At which biaxial strain in the (010) plane does the volume per atom of Sc3TaO7 (C222_1) come to 11.733 Å³, within 0.020 Å³? I used MACE-MPA-0+D3(BJ) calculations in MACE to find out. Calculations are possible at -0.8, 0, +0.8 and +1.6 % only, and at no other setting.

I started at +0.8 %, which gives 11.867 Å³. So far the value is too high. Since stretching a crystal usually gives it more volume, I moved to 0 %, which gives 11.724 Å³. The result meets the target of 11.733 Å³ within the tolerance, so the search ends after two runs. From an interpolation between the runs, I estimate that exactly 11.733 Å³ is reached near +0.050 %.